We wish to determine the biaxial strain in the (110) plane that brings the maximum zone-centre phonon frequency without LO shift of LiAlSi (half-Heusler) to 387 cm⁻¹, to within 2 cm⁻¹. The calculations are made in GPAW with PBEsol. It should be kept in mind that runs are possible at -2, -1, 0, +1 and +2 % and at no other settings.

At 0 %, the calculated value is 372 cm⁻¹. We are below the target, and from one result we cannot yet tell the direction. We therefore calculate at -1 % as well, with the result 386 cm⁻¹. The value agrees with the target of 387 cm⁻¹ within the tolerance, which concludes the search after two runs.